### A prescribed band gap for Zr4HfO10 (R-3m) and the pressure required to reach it

The following question is considered: at which pressure is a band gap of 3.581 eV obtained for Zr4HfO10 (R-3m), within 0.008 eV? It is answered by calculations with rev-vdW-DF2 in CP2K. The geometries had been obtained in advance by relaxation with PBEsol. The settings open to calculation are restricted to 0, 4, 8 and 12 GPa.

The search is begun at 8 GPa, where 3.567 eV is obtained. The value obtained is too low. To establish which way to go, a further run is carried out at 0 GPa, which yields 3.485 eV. Since the last step led away from the target, the direction is reversed and the run is made at 12 GPa. The result is 3.605 eV. Although the results for the neighbouring settings 8 GPa and 12 GPa lie on either side of the target of 3.581 eV, both fall outside the tolerance. The best available result is therefore that for 8 GPa, namely 3.567 eV. If the result is assumed to vary linearly between 8 GPa and 12 GPa, the target corresponds to about 9.5 GPa.